The aim is to identify, among 13 crystals that contain tungsten, one with an elastic constant C12 of 160.7 GPa within 3.0 GPa. The candidates are calculated one after the other with PBE in SIESTA 5.4.2.

The table below lists the formation energy of the candidates, as obtained in earlier calculations.

| candidate | structure | formation energy (eV/atom) |
|---|---|---|
| VWCO | P3m1 | −0.569 |
| CoRu2W | P4/mmm | −0.011 |
| WP | WC type | −0.391 |
| AgWO3 | cubic perovskite | −1.459 |
| AlW3 | Pm-3n | −0.057 |
| WN | WC type | −0.273 |
| NbW | CsCl type | −0.045 |
| TiAl6W | P4/mmm | −0.280 |
| WAs | I4_1md | 0.255 |
| W3P2C | R32 | −0.145 |
| LiWO3 | R-3c | −2.239 |
| NbW3 | Fm-3m | −0.070 |
| WSiGe | I4mm | −0.075 |

Among crystals that contain tungsten, earlier results indicate that the elastic constant C12 is mostly higher where the formation energy is higher. The candidates are selected with this in mind. For the first candidate, CoRu2W, the calculation gives 210.3 GPa. Since the value exceeds the target, a candidate with a lower formation energy is chosen, namely VWCO (−0.569 eV/atom). The calculation yields 161.7 GPa. With this, the crystal that was sought has been found.